The aim is to find, among 13 crystals that contain hafnium, one with a formation energy of -0.58 eV/atom within 0.10 eV/atom. Candidates are calculated one by one using r2SCAN in VASP 6.6.1. Values of mean nearest-neighbour distance from earlier calculations are available for all candidates:

```json
[
  {"candidate": "CaHf2O5 (Cmcm)", "mean nearest-neighbour distance (Å)": 2.0458},
  {"candidate": "HfMoC2 (P-4m2)", "mean nearest-neighbour distance (Å)": 2.0590},
  {"candidate": "HfWSiC (R3m)", "mean nearest-neighbour distance (Å)": 2.2901},
  {"candidate": "HfTaWC3 (I4mm)", "mean nearest-neighbour distance (Å)": 2.2222},
  {"candidate": "HfZnBi (P4/mmm)", "mean nearest-neighbour distance (Å)": 3.0440},
  {"candidate": "Zr3Hf5S4 (Cm)", "mean nearest-neighbour distance (Å)": 2.6254},
  {"candidate": "HfNb2Mo3N6 (P3m1)", "mean nearest-neighbour distance (Å)": 2.2027},
  {"candidate": "HfGeO4 (P-42_1m)", "mean nearest-neighbour distance (Å)": 1.9332},
  {"candidate": "MgHf2O5 (Cmcm)", "mean nearest-neighbour distance (Å)": 2.0083},
  {"candidate": "ScHfGa4 (Pmmm)", "mean nearest-neighbour distance (Å)": 2.6233},
  {"candidate": "Hf2NbC3 (I4/mmm)", "mean nearest-neighbour distance (Å)": 2.2618},
  {"candidate": "HfSiO4 (I4_1/amd)", "mean nearest-neighbour distance (Å)": 1.7036},
  {"candidate": "HfBe2 (P6/mmm)", "mean nearest-neighbour distance (Å)": 2.3523}
]
```

Among crystals that contain hafnium, a larger mean nearest-neighbour distance has mostly gone with a higher formation energy in earlier results. The search uses this to decide which candidate to try.

The first candidate is HfGeO4, with a calculated formation energy of -2.79 eV/atom. As the value falls short of the target, a crystal with a larger mean nearest-neighbour distance is chosen next. This is HfBe2, at 2.3523 Å, and the result is -0.20 eV/atom. A linear estimate from the last two results suggests a mean nearest-neighbour distance of roughly 2.2908 Å. The nearest remaining candidate is HfWSiC, at 2.2901 Å, which yields -0.32 eV/atom. Since the value is too high, HfTaWC3 is tried next because of its smaller mean nearest-neighbour distance of 2.2222 Å. Its result is -0.56 eV/atom. This is the crystal the search was looking for, so it ends here.